Task: find the biaxial strain in its plane that gives Mo3Se5S (single layer) a mean nearest-neighbour distance of 2.489 Å, within 0.001 Å. The answer comes from PBE calculations done in GPAW 26.7.0. Only -0.75, 0, +0.75 and +1.5 % are possible as settings for the runs.

The search starts at 0 %. The result is 2.483 Å. The current result is too low, and stretching a crystal usually moves its atoms apart. The search therefore continues with +0.75 %, which gives 2.489 Å. That lies within the tolerance around the target of 2.489 Å. The search stops here.